### Locating a chosen substitution energy within lead-doped crystals

To find which of 15 lead-doped crystals has a substitution energy of 0.4 eV within 0.1 eV, I calculated the candidates one by one with PBEsol in the unnamed code. From earlier calculations, I have the following values of change in volume per atom for the candidates.

```
candidate    crystal structure                                                             defect  change in volume (%)
Al2Ga4P5N                   C2                                         Pb-doped, cell of 36 atoms                  2.54
LiHS                      Ama2                                         Pb-doped, cell of 48 atoms                  3.37
InPd3                   I4/mmm                                         Pb-doped, cell of 32 atoms                  0.58
Ru7Mo                     Cmm2                                         Pb-doped, cell of 32 atoms                  1.46
GeO2                  P4_2/mnm                                         Pb-doped, cell of 24 atoms                  6.06
BaCuSi2P3               P2_1/m                                         Pb-doped, cell of 28 atoms                  3.78
Ba2SnO4                 I4/mmm                                         Pb-doped, cell of 35 atoms                  1.55
Al2CoAg                 P4/mmm                                         Pb-doped, cell of 32 atoms                  3.04
Cu5Au3Sn8                 P2/m                                         Pb-doped, cell of 32 atoms                  0.64
GeTe                       R3m                                         Pb-doped, cell of 54 atoms                  1.08
Al4Ga2Sb5As               P3m1                                         Pb-doped, cell of 48 atoms                  1.51
In2O3                      R3m                                         Pb-doped, cell of 35 atoms                  1.42
InAgS2                    Fdd2  Pb-doped, −1% biaxial strain in the (110) plane, cell of 32 atoms                  2.68
Cu2ZnSnS4                I-42m                                         Pb-doped, cell of 32 atoms                  3.82
AgInTe2                  I-42d                                         Pb-doped, cell of 32 atoms                  1.26
```

Earlier results for lead-doped crystals show that those with a larger change in volume per atom mostly have a higher substitution energy. I used this to guide the choice of the next candidate.

For the first candidate, Pb-doped GeO2, the calculation gives 3.8 eV. To bring the result down, I turned to Pb-doped Ba2SnO4, which has a smaller change in volume per atom of 1.55 %. Its result is 2.7 eV. Since the result exceeds the target, the next candidate has a smaller change in volume per atom. I took Pb-doped Cu5Au3Sn8 (0.64 %) and obtained 0.4 eV. With this result, the crystal meets the target value 0.4 eV, and no further candidates were needed.